Screening of crystals that contain magnesium for a wanted volume per atom

Which of 11 crystals that contain magnesium has a volume per atom of 9.5 Å³, within 0.5 Å³, is determined with SevenNet-0 in SevenNet, the volume per atom being calculated for one candidate at a time.

The mean atomic mass of each candidate is already known and is listed below.

| candidate | structure | mean atomic mass (u) |
|---|---|---|
| MgO | CsCl type | 20.15 |
| Mg6Zn3CdO10 | Pm | 30.72 |
| MgSe | rock salt | 51.64 |
| SrMgO4 | P2_1/c | 29.32 |
| MgSnN2 | R3m | 42.76 |
| Mg5SeS4 | I4/mmm | 32.87 |
| RbNaMgF4 | P4/mmm | 29.82 |
| Mg3P2 | Pn-3m | 26.97 |
| MgPb4Se2S3 | Cm | 110.72 |
| MgGeO3 | C2/m | 28.99 |
| MgZn4CdO6 | P3m1 | 41.19 |

It is known from earlier results for crystals that contain magnesium that the volume per atom is mostly larger when the mean atomic mass is higher. The search is directed accordingly.

1. A volume per atom of 12.4 Å³ is obtained for the first candidate, SrMgO4.
2. As the value is too high, MgO is calculated next, its mean atomic mass being lower at 20.15 u. The result is 9.4 Å³.

The target is met by this crystal, so no further candidates are examined.